We now seek, among 14 point defects in crystals that contain cobalt, a crystal with a substitution energy of 3.5 eV, allowing 0.2 eV. The substitution energy is obtained with PBEsol in VASP for one candidate after another.

For each candidate, the change in volume per atom is already known from previous calculations, and the table below gathers them.

```
candidate	crystal structure	defect	change in volume (%)
TaCo2	cubic Laves	Ni-doped, cell of 24 atoms	0.09
YCo4B	P6/mmm	Hf-doped, cell of 36 atoms	-1.28
Al2CoPt	P4/mmm	Cu-doped, cell of 32 atoms	0.56
Al6CoNi	P-6m2	Fe-doped, cell of 32 atoms	-0.37
Co4Si3Ge	R3	As-doped, cell of 32 atoms	0.14
TaCo4Mo	F-43m	Ru-doped, cell of 24 atoms	1.64
CoNiSi4	Pmmn	Zn-doped, cell of 24 atoms	3.83
HfCo	CsCl type	Sc-doped, cell of 32 atoms	-0.01
CoWSi4	P4/mmm	Al-doped, cell of 24 atoms	3.56
Co2CuS4	spinel	Ga-doped, cell of 28 atoms	1.69
Co2NiRuSi8	P4/mmm	Zn-doped, cell of 24 atoms	3.06
FeCo	CsCl type	In-doped, cell of 32 atoms	2.40
Cr2CoO4	spinel	Mg-doped, cell of 28 atoms	0.51
CoIrSi4	P4/mmm	Pt-doped, cell of 24 atoms	0.59
```

Earlier results for point defects in crystals that contain cobalt show that those with a larger change in volume per atom mostly have a higher substitution energy. This guides the choice of the next candidate.

First we calculate As-doped Co4Si3Ge, which gives 0.4 eV. Too low. Following the rule of thumb, we choose In-doped FeCo, whose change in volume per atom of 2.40 % is larger, and find 0.6 eV. The value falls short, so we pick Zn-doped CoNiSi4, whose change in volume per atom is larger at 3.83 %. It yields 3.6 eV. Its result lies within the tolerance of the target, so this is the crystal sought, found after three runs.